# Finding the pressure that gives Ti (hcp) a desired lattice parameter a

Suppose we need the lattice parameter a of Ti (hcp) to be 2.8116 Å, within 0.0060 Å. Calculations with PBEsol in VASP 6.6.1 tell us which pressure achieves this. Calculations are available only at the following settings: 0, 5, 10 and 15 GPa.

Starting at 0 GPa, the result is 2.8960 Å.

The value so far is too high. Since pressure usually shortens the lattice parameters, the next setting to try is 10 GPa, which gives 2.8236 Å.

That moved in the right direction without reaching the target. A run further on, at 15 GPa, gives 2.7933 Å.

Between 10 GPa and 15 GPa the result passes through 2.8116 Å, but no available setting lies close enough to it. The best we can offer is 10 GPa, which gives 2.8236 Å. If the results change linearly between the two settings, the target would be met at about 12.0 GPa.

The following table gathers the runs described in this section, arranged in the order in which they were performed.

```
pressure (GPa)	a (Å)
0	2.8960
10	2.8236
15	2.7933
```